**Matching a target transverse speed of sound within a set of crystals of space group Cc**

The task is to identify, among 9 crystals of space group Cc, a crystal whose transverse speed of sound equals 3.23 km/s within 0.04 km/s. Calculations are performed with SevenNet-0+D3(BJ) in SevenNet for one candidate at a time. The starting point is the volume per atom of the candidates, taken from earlier calculations and given in the following table.

| candidate | volume per atom (Å³) |
|---|---|
| ZrSiN2O | 15.7 |
| SiSnN2O | 15.1 |
| HfSiN2O | 15.1 |
| Li2SiGeO5 | 12.0 |
| TiSiN2O | 14.2 |
| AlGaSbN3 | 12.9 |
| AlGaInN3 | 12.3 |
| Lu4NbGaO10 | 14.1 |
| ScAlGaN3 | 11.9 |

Among crystals of space group Cc, a larger volume per atom has in earlier results mostly gone together with a lower transverse speed of sound. The search uses this to decide which candidate to try.

The search starts with ScAlGaN3, whose transverse speed of sound is calculated to be 4.00 km/s. Because the last result is too high, we move to Lu4NbGaO10, whose volume per atom of 14.1 Å³ is larger. The calculation yields 2.29 km/s. By a straight line through the last two results, the target lies near a volume per atom of 12.9 Å³. AlGaSbN3 comes closest among the rest (12.9 Å³) and gives 3.26 km/s. That agrees with the target of 3.23 km/s closely enough, so this is the crystal in question, and the search stops.